Which of 13 films that contain calcium has an electron affinity of 1.83 eV, within 0.09 eV? We calculate the electron affinity with LDA in SIESTA, one candidate at a time. Previous calculations supply the band gap for all candidates, which the table shows.

| candidate | crystal structure | film | band gap (eV) |
|---|---|---|---|
| CaBe2As2(11-20) | P-3m1 | 9.5 Å | 0.966 |
| Ca2SnO4(010) | Pbam | 9.7 Å | 2.705 |
| Ca3Mg2Cl10(001) | – | 10 Å, Mg at the surface | 4.805 |
| CaH2(110) | fluorite | 5.7 Å | 1.087 |
| CaZn2Sb2(11-20) | P-3m1 | 8.8 Å | 0.794 |
| Sr2Ca3Cl10(001) | – | 10 Å, Sr at the surface | 4.983 |
| CaPbTeS(11-20) | – | 9 Å, S at the surface | 1.446 |
| CaTe(110) | rock salt | 20.0 Å | 1.277 |
| CaCl2(001) | – | 10 Å, Ca at the surface | 4.950 |
| CaMnO3(100) | Pnma | 5.3 Å | 0.531 |
| CaPbTe2(11-20) | – | 9 Å, Te at the surface | 1.426 |
| CaMgS2(10-10) | R-3m | 5.6 Å | 2.113 |
| Ca4SbPO(100) | I4mm | 4.5 Å | 1.664 |

For films that contain calcium, earlier results link a larger band gap to a smaller electron affinity in most cases. We let this steer the search. Our first choice, CaMgS2(10-10), yields 2.42 eV. That is too high, so we turn to a crystal with a larger band gap: Ca2SnO4(010), with 2.705 eV. It gives 2.65 eV. Contrary to the rule of thumb, Ca2SnO4(010) takes us further from the target. Clearly, the band gap is not all that counts. We need a lower value, so we choose Ca3Mg2Cl10(001), with a larger band gap of 4.805 eV. Its result is 2.60 eV. The value is too high. Next comes Sr2Ca3Cl10(001), whose band gap of 4.983 eV is larger, and it gives 1.13 eV. The result falls short, so we pick CaCl2(001), whose band gap is smaller at 4.950 eV. We obtain 1.74 eV. With this crystal the search is complete after five runs, since it is the one we are looking for.